The task is to find a crystal with a minimum direct gap of 6.720 eV, within 0.100 eV, among 10 crystals of four elements. Calculations run one by one with GLLB-SC in GPAW 26.7.0. Before these calculations, the geometries were relaxed with PBEsol.

Already available for all candidates: the mean atomic mass.

\begin{tabular}{lrr}
\hline
candidate & structure & mean atomic mass (u) \\
\hline
AlGaCdTe4 & I-4 & 102.8 \\
Mg2Zn3HgTe6 & P3m1 & 100.9 \\
Al2InAs2P & P3m1 & 58.3 \\
CaHfAl2O6 & R32 & 36.9 \\
Cd2HgSeS2 & P3m1 & 94.8 \\
WMoPb2O8 & I-4 & 68.5 \\
Cs4TiSnCl12 & P4/mmm & 62.4 \\
Al4GaInAs6 & P3m1 & 61.8 \\
CaTi2PbO6 & P4mm & 43.9 \\
Zn5HgTe5S & Cm & 99.8 \\
\hline
\end{tabular}

For crystals of four elements, earlier results link mean atomic mass and minimum direct gap. A higher mean atomic mass mostly means a smaller minimum direct gap. The next candidate is chosen on that basis.

1. Starting candidate: Zn5HgTe5S, with 1.111 eV.
2. The result is below the target. CaHfAl2O6 has a lower mean atomic mass (36.9 u) and is tried next. It gives 6.655 eV.

This crystal fits. The search is complete after two runs.